### Al4GaInP6 (C222): adjusting the strain along [010] under uniaxial stress to match a given uniaxial stress

We want the strain along [010] under uniaxial stress that brings the uniaxial stress of Al4GaInP6 (C222) to −0.89 GPa, with a tolerance of 0.09 GPa. To find it, we run calculations with GFN1-xTB in tblite 0.8.0 at several settings. Only the settings -1.5, -0.75, +0.75 and +1.5 % are open to us, so we work with these.

At −0.75 %, the first calculation gives −0.45 GPa.

The value so far is too high. Since more stretching needs more tensile stress, the next setting should be −1.5 %. It gives −0.88 GPa. So −1.5 % is our answer, with −0.88 GPa. We reached it in two runs.